The question is which of 10 crystals of space group I-4 has a mean nearest-neighbour distance of 1.9389 Å, within 0.0300 Å. The mean nearest-neighbour distance is calculated for one candidate at a time with PET-OMat-S in UPET. The known values of mean atomic mass for all candidates are given in the following table.

| candidate | mean atomic mass (u) |
|---|---|
| Li2CdSiSe4 | 58.8 |
| Zr2HfSiO8 | 43.1 |
| In2AgAuS4 | 82.8 |
| ZrHf2TiO8 | 52.0 |
| InCdAgSiSe4 | 84.9 |
| KGe2BiP4 | 64.7 |
| AlAsO4 | 27.7 |
| Li2AlGaTe4 | 77.6 |
| MgCdSi2P4 | 39.6 |
| Cd2GeSnAs4 | 89.5 |

Previous results on crystals of space group I-4 were used as a guide. For these, a higher mean atomic mass has mostly been accompanied by a larger mean nearest-neighbour distance. The first candidate is InCdAgSiSe4, for which a mean nearest-neighbour distance of 2.6640 Å is obtained. Too high a value is obtained, so the search moves to a lower mean atomic mass. MgCdSi2P4, at 39.6 u, gives 2.3427 Å. As the result is above the target, AlAsO4 was chosen next for its lower mean atomic mass (27.7 u). This gives 1.7156 Å. The search is concluded without a match. Based on the results so far and the selection rule used, the sought crystal should have a mean atomic mass between 27.7 u and 39.6 u, but none of the untried candidates falls in that range. The closest result, 1.7156 Å, was obtained for AlAsO4.